## Selecting from crystals of space group P3m1 that contain carbon by lattice parameter a

Which of 9 crystals of space group P3m1 that contain carbon has a lattice parameter a within 0.01 Å of 3.30 Å? Candidates are calculated one by one with rev-vdW-DF2 in Quantum ESPRESSO 7.5.

For each candidate, the mean atomic mass is available in advance:

```
candidate    mean atomic mass (u)
Ti2Ge2SnC                   61.95
TaPbC2                     103.04
Si3Ge2Sn2C3                 50.30
SiGe5C2                     51.91
Zr2Ge2SnC                   76.40
Si4GeSnC4                   35.17
NbSi3Ge2C2                  43.31
Hf2Ge2SnC                  105.49
Si4Ge3Sn2C3                 50.31
```

In earlier results for crystals of space group P3m1 that contain carbon, the mean atomic mass and the lattice parameter a mostly rise together: a higher mean atomic mass comes with a larger lattice parameter a. This is used to select candidates.

For the first candidate, TaPbC2, the lattice parameter a comes out as 3.45 Å.

Above target. Next is Zr2Ge2SnC, chosen for its lower mean atomic mass (76.40 u), with the result 3.30 Å.

This crystal is the one that was looked for, and the search ends here.